For TlAgI2 (I4/mcm), the biaxial strain in the (001) plane is varied until the band gap is within 0.005 eV of 1.217 eV. All runs use PBEsol in CP2K. The data set contains runs at -1, -0.5, 0, +0.5 and +1 % and at no other settings.

The first run, at +1 %, gives 1.163 eV. 0 % is run second. The first run used an extreme setting and gave too low a value, which leaves only settings on one side. The value for 0 % is 1.214 eV. This value meets the target within the tolerance, and the search is finished after two runs.